The goal is to find the share of W replaced by Ag that brings the volume per atom of W (bcc) to 16.25 Å³, with a tolerance of 0.05 Å³. Each run is a SevenNet-0 calculation in SevenNet. In this exercise, calculations are limited to 0, 25, 50 and 75 %.

We start at 50 % and get 16.95 Å³. We are above the target. To find out which direction helps, we run at 25 % as well, which gives 16.49 Å³. The last step went the right way but not far enough, so we go on to 0 %. It gives 16.23 Å³. That meets the target of 16.25 Å³ within the tolerance, and the search ends. For exactly 16.25 Å³, interpolating between the runs gives a setting of about 1.9 %.